**A crystal with a chosen formation energy, picked from crystals that contain zinc**

This entry searches 8 crystals that contain zinc for one with a formation energy of -0.676 eV/atom, within 0.070 eV/atom. Candidates are calculated one by one with PBE in CP2K.

Known volume per atom, taken from earlier calculations, per candidate:

| candidate | volume per atom (Å³) |
|---|---|
| Li2ZnSnS4 (I-4) | 22.0 |
| Sr2TiZnO6 (P4/mmm) | 12.6 |
| ZnCd4Te2Se2S (Cm) | 30.2 |
| HfZnO3 (R3c) | 11.8 |
| ZnAl2PbO6 (P-6m2) | 12.0 |
| K4MnZnTe4 (I222) | 36.7 |
| Cu2ZnSnS4 (I-4) | 20.7 |
| Zn2Cd2Se3S (Pm) | 25.8 |

Earlier results for crystals that contain zinc show that a larger volume per atom mostly goes with a higher formation energy. This guides the choice.

First candidate: ZnAl2PbO6, with -1.401 eV/atom. Below the target. A larger volume per atom is needed, so Li2ZnSnS4 comes next, with 22.0 Å³. Its result is -0.903 eV/atom. A linear estimate from the last two results gives a volume per atom of about 26.6 Å³. The nearest candidate left is Zn2Cd2Se3S (25.8 Å³). Result: -0.655 eV/atom. This crystal meets the target. Done.